Target: a minimum direct gap of 1.03 eV, tolerance 0.05 eV, among 11 crystals of space group Cm. The calculations use LDA in GPAW and treat one candidate at a time. These calculations use structures relaxed earlier with PBE+D3(BJ).

The table gives the known mean atomic mass of each candidate.

| candidate | mean atomic mass (u) |
|---|---|
| Mo2Se3S | 76.8 |
| Al6Se5S | 49.1 |
| Mo2TeSeS2 | 77.1 |
| Sn5SeS9 | 64.1 |
| Mo3Se2S4 | 63.8 |
| W3MoSe2S6 | 83.1 |
| Bi3SbTe6 | 151.4 |
| In6Se5S | 93.0 |
| In4TeSeS2 | 91.2 |
| Ga6Se5S | 70.4 |
| WMo3S8 | 60.7 |

The choice follows a trend seen in earlier results for crystals of space group Cm. Those with a higher mean atomic mass mostly have a smaller minimum direct gap.

We start with Bi3SbTe6. Its minimum direct gap comes out as 0.15 eV. The result falls short of the target. We move to a lower mean atomic mass and pick In4TeSeS2 (91.2 u), which gives 0.27 eV. The value is too low. Next comes Al6Se5S, with a lower mean atomic mass of 49.1 u, and it gives 1.50 eV. The linear estimate from the last two results is a mean atomic mass of about 65.2 u. The nearest remaining candidate is Sn5SeS9, at 64.1 u, which gives 1.03 eV. After four runs, Sn5SeS9 gives 1.03 eV and meets the target of 1.03 eV.